Which of these 11 crystals of space group P2_1/m has a mean nearest-neighbour distance of 1.99 Å, within 0.02 Å? I answered this with PBEsol calculations in GPAW, one candidate after another.

The candidates and their mean atomic masses, which are already known:

| candidate | mean atomic mass (u) |
|---|---|
| Ir2SiGe | 121.29 |
| SnPbTeS | 121.39 |
| Pt6Si5 | 119.17 |
| Pt2SiGe | 122.72 |
| MnCoB2 | 33.87 |
| NiPdSi2 | 55.32 |
| BaCSNCl | 46.17 |
| KHS | 24.06 |
| NbVC | 51.95 |
| NiPtGe2 | 99.76 |
| RbHO | 34.16 |

Among crystals of space group P2_1/m, a higher mean atomic mass has mostly gone with a larger mean nearest-neighbour distance in earlier results, so I let that guide which candidate to try. Starting with KHS, I obtain a mean nearest-neighbour distance of 1.87 Å. The result is too low. Next is RbHO, whose mean atomic mass is higher at 34.16 u, and it gives 1.57 Å. The rule of thumb fails for RbHO: the result moved away from the target. Clearly the mean atomic mass is not all that matters. I keep searching. To bring the value up I go to a higher mean atomic mass: NiPdSi2 at 55.32 u gives 2.33 Å. The last two results define a straight line that reaches the target at a mean atomic mass of about 45.85 u. Of the candidates not yet calculated, BaCSNCl (46.17 u) is closest, and its result is 1.99 Å. This is the crystal I was looking for.